The task is to find the biaxial strain in the (0001) plane that brings the Drude plasma energy of Os (hcp) to 8.84 eV, within 0.03 eV, using PBEsol in ABINIT 10.8.3. Before guessing, remember that the setting can only be -1.6, -0.8, 0, +0.8 and +1.6 %, because those are the runs we are able to do.

At 0 %, the first calculation comes out at 8.59 eV. Too low, then. With a single point there's no telling which direction helps, so we try -1.6 % and get 8.91 eV. Now we've bracketed it somewhere between -1.6 % and 0 %. The next run is at -0.8 %, between the two, and gives 8.75 eV. No available setting works. The target of 8.84 eV lies between the results for -1.6 % and -0.8 %, two neighbouring settings, yet both miss the tolerance. Of the two, -1.6 % is closest with 8.91 eV. Drawing a line between them, we would hit the target near -1.25 %.

Here are all the runs from above, listed in the order they were done.

| strain (%) | Drude plasma energy (eV) |
|---|---|
| 0 | 8.59 |
| -1.6 | 8.91 |
| -0.8 | 8.75 |